The target is a minimum direct gap of 6.17 eV ± 0.02 eV for SiO2 (P6_222). The biaxial strain in the (10-10) plane is varied, and each setting is evaluated with WC in SIESTA. These calculations start from structures relaxed with a different method, r2SCAN. No settings other than -1.2, 0, +1.2 and +2.4 % are accessible in the calculations.

The first run, at +1.2 %, gave 6.06 eV.

As the result lies below the target and the trend is not yet known, a second point was calculated at -1.2 %, with the result 6.24 eV.

Joining the last two results by a straight line puts the target at roughly -0.3 %. At 0 %, the nearest available setting, the result was 6.17 eV.

The target of 6.17 eV is thereby met within the tolerance, and the search was stopped.